**Which share of N replaced by O gives TaWN2 (Pmm2) the wanted lattice parameter c**

Question: at which share of N replaced by O does the lattice parameter c of TaWN2 (Pmm2) reach 5.0613 Å, within 0.0020 Å? Calculations with PBEsol in VASP answer it. Runs are available only at 0, 6.25, 12.5 and 25 %.

At 0 %, the first run gives 5.0027 Å.

First run: extreme setting, value too low. Remaining settings lie on one side. Run at 12.5 % gives 5.0623 Å.

This meets the target of 5.0613 Å. No further runs.

For exactly 5.0613 Å, interpolation between runs gives about 12.29 %.